At which strain along [001] under uniaxial stress does the mean nearest-neighbour distance of W (bcc) come to 2.7351 Å, within 0.0007 Å? Calculations with EAM in LAMMPS are used to answer this. Calculations are available only at the following settings: -3, -2, -1 and 0 %.

A first calculation at 0 % gives 2.7408 Å. The next run uses −2 % and gives 2.7332 Å. This choice follows from the value so far being too high, since stretching a crystal usually moves its atoms apart. With the target bracketed by −2 % and 0 %, the next setting is −1 %, which lies between them. The value there is 2.7369 Å. The search ends without a suitable setting. The target of 2.7351 Å lies between the results for the adjacent settings −2 % and −1 %, yet both fall outside the tolerance. The closer of the two is −1 %, with 2.7369 Å. A straight line between them reaches the target at roughly −1.5 %.

The table below lists every run described above, in the order in which it was carried out.

| strain (%) | mean nearest-neighbour distance (Å) |
|---|---|
| 0 | 2.7408 |
| −2 | 2.7332 |
| −1 | 2.7369 |